For HfNb4N5 (Immm), the pressure is sought at which the lattice parameter a equals 3.083 Å to within 0.002 Å. Each run uses PBEsol in VASP 6.6.1. The available settings are limited to 0, 5, 10 and 15 GPa.

At 0 GPa, the first run yields 3.097 Å. The value so far is too high. Since pressure usually shortens the lattice parameters, the next setting is 5 GPa, which gives 3.082 Å. This meets the target of 3.083 Å within the tolerance, and no further runs are needed. Interpolating between the runs gives about 4.67 GPa for exactly 3.083 Å.